We look for a surface energy of 1.4 J/m², within 0.1 J/m², among 12 films with (11-20) faces. Each candidate is calculated separately. The method is SevenNet-l3i5, the program SevenNet 0.13.0.

We already have the mean nearest-neighbour distance for all candidates from earlier calculations. They are listed below.

\begin{tabular}{lrrr}
\hline
candidate & crystal structure & film & mean nearest-neighbour distance (Å) \\
\hline
AlInSbP(11-20) & R3m & 10.5 Å & 2.528 \\
BP(11-20) & R-3m & 6.4 Å & 1.817 \\
GaN(11-20) & wurtzite & 11.1 Å & 1.926 \\
LiAuSn(11-20) & P6\_3/mmc & 7.1 Å & 2.778 \\
Na3N(11-20) & P6/mmm & 8.9 Å & 2.387 \\
PbClF(11-20) & P6\_3/mmc & 4.3 Å & 2.476 \\
HfMoN2(11-20) & P-6m2 & 8.9 Å & 2.128 \\
MgMnMo2N4(11-20) & P-3m1 & 5.7 Å & 1.958 \\
WN(11-20) & WC type & 11.5 Å & 2.146 \\
AlGa2As2P(11-20) & P3m1 & 10.0 Å & 2.407 \\
Cd5Se4S(11-20) & R3m & 8.7 Å & 2.597 \\
Al2Ga3P5(11-20) & R3m & 5.8 Å & 2.351 \\
\hline
\end{tabular}

For films with (11-20) faces, earlier results link mean nearest-neighbour distance and surface energy. Where the mean nearest-neighbour distance is larger, the surface energy is mostly lower. This helps us pick candidates.

We start with GaN(11-20). The result is 1.6 J/m². The value is above the target. Next comes HfMoN2(11-20), whose mean nearest-neighbour distance is larger at 2.128 Å. The result is 1.5 J/m². So this is the crystal we were looking for.